### Tuning the electron affinity of GaAlN2 (P-4m2) by thickness of a film with (100) faces

This search varies the thickness of a film with (100) faces for GaAlN2 (P-4m2). The target is an electron affinity of 2.82 eV, give or take 0.02 eV. The calculations use PBE0 in the unnamed plane-wave code. The crystal structures were relaxed beforehand with r2SCAN. The runs are limited to 4.7, 7.9, 11 and 14.1 Å.

At 4.7 Å, the first run yields 3.11 eV. The first run at an extreme setting gave a value that was too high. This leaves settings on one side only. We therefore try 7.9 Å. The result is 2.81 eV. This is within the tolerance of the target, 2.82 eV. The search ends here, after two runs.